## Target lattice parameter b of Si3Ge2 (C2/m): scan over share of Si replaced by B

We searched for the share of Si replaced by B that brought the lattice parameter b of Si3Ge2 (C2/m) to 3.8956 Å, within 0.0100 Å, using PBE calculations in GPAW. Calculations were possible only at 0, 5.56, 8.33 and 16.67 %, so the search was restricted to these settings.

Starting at 8.33 %, the calculation returned 3.8450 Å. The value was below the target. Since a single run gave no direction, we tried 0 % next, which gave 3.9473 Å. A straight line through the last two runs reached the target at about 4.2 %. The nearest available setting was 5.56 %, which gave 3.8888 Å. The value fell within the tolerance around the target of 3.8956 Å, which ended the search.